Finding the biaxial strain in the (100) plane that gives W3Mo2 (Fmmm) a chosen mean nearest-neighbour distance

For W3Mo2 (Fmmm), we look for the biaxial strain in the (100) plane that gives a mean nearest-neighbour distance of 2.710 Å, to within 0.002 Å. Each run is a PET-OMAD-S calculation in UPET 0.3.1. The choice is restricted to -3.6, -2.4, -1.2 and 0 %, since these are the only settings at which a run can be made.

The first run, at -2.4 %, gives 2.699 Å. So far the value is too low. Physics gives a clear hint here: stretching a crystal usually moves its atoms apart. Following that hint, we move to 0 % and obtain 2.721 Å. By a straight-line estimate from the two latest runs, we need about -1.2 %. The closest setting is -1.2 %, which gives 2.710 Å. That is close enough to the target of 2.710 Å, so we stop.